Which of 9 crystals that contain iridium has a volume per atom of 18.126 Å³, within 0.200 Å³? We calculate the volume per atom with PBE in SIESTA, one candidate at a time.

Known in advance: the mean atomic mass of each candidate. Here it is:

| candidate | structure | mean atomic mass (u) |
|---|---|---|
| IrO2 | rutile | 74.74 |
| PdIrGe2 | Pmc2_1 | 110.97 |
| Cu4AgIr | Pm | 92.38 |
| IrRu3 | Pmm2 | 123.86 |
| Mn3IrP | P-4m2 | 77.60 |
| CdIrSi3 | I4mm | 77.78 |
| LaIr3B2 | P6/mmm | 122.86 |
| Ni3IrSi4 | Pm | 60.08 |
| IrMo2 | fluorite | 128.04 |

Among crystals that contain iridium, earlier results link mean atomic mass and volume per atom: those with a higher mean atomic mass mostly have a larger volume per atom. This helps us pick. For LaIr3B2, the first candidate, the volume per atom is 14.065 Å³. The result is below the target. Next: a crystal with a higher mean atomic mass, namely IrMo2 (128.04 u). Result: 18.165 Å³. The result is within the tolerance of the target. We have found the crystal.